### Locating a target band gap among crystals that contain aluminium

Here the task is to find, among 13 crystals that contain aluminium, a crystal with a band gap of 2.260 eV, within 0.100 eV. The band gap is calculated in ABINIT 10.8.3 with G0W0@PBE, candidate by candidate. Relaxation of the crystal structures had been done with LDA before the present calculations.

For all candidates, the mean atomic mass is known beforehand. It is listed below.

| candidate | structure | mean atomic mass (u) |
|---|---|---|
| AlSb | zinc blende | 74 |
| Al2CS | P3m1 | 25 |
| Al2AsP | P-4m2 | 40 |
| AlAs | wurtzite | 51 |
| ScAlN2 | P4/mmm | 25 |
| LaAlO3 | cubic perovskite | 43 |
| AlGaSbP | P3m1 | 62 |
| Al2InP3 | P3m1 | 44 |
| NbAlO4 | P-4m2 | 31 |
| ScAlN2 | P-6m2 | 25 |
| InAlN2 | P3m1 | 42 |
| AlGaSbAs | P3m1 | 73 |
| Al2GaP3 | P3m1 | 36 |

Previous results for crystals that contain aluminium show mean atomic mass and band gap mostly moving in opposite directions, those with a higher mean atomic mass having a smaller band gap. This guides the selection.

For AlSb, the first candidate, the calculated band gap is 1.632 eV.

Since the value is too low, AlGaSbP is chosen next for its lower mean atomic mass of 62 u. It yields 0.762 eV.

With AlGaSbP, the value moved away from the target instead of toward it. Evidently the mean atomic mass is not the only factor, and the search goes on. Since the value is too low, Al2GaP3 is chosen next for its lower mean atomic mass of 36 u. It yields 2.177 eV.

The result agrees with 2.260 eV within the tolerance, which identifies this crystal as the one sought.